For Cu3Rh (Cmmm), we search for the biaxial strain in the (001) plane that brings the volume per atom to 12.10 Å³, allowing a deviation of 0.02 Å³. All runs use PET-OMAD-S in UPET. Only the following settings are available for runs: -1.5, -0.75, 0, +0.75 and +1.5 %.

We begin at 0 % and obtain 12.00 Å³. Our current result is too low. We know that stretching a crystal usually gives it more volume, and this tells us to move to +1.5 %. There the value is 12.20 Å³. If the value changes linearly, the target lies at about +0.75 %. So we take +0.75 %, the nearest setting, and find 12.10 Å³. That is within the tolerance, and the search is complete.

For reference, all runs are collected in the following table in the order they were made.

```
strain (%)  volume per atom (Å³)
0                          12.00
1.5                        12.20
0.75                       12.10
```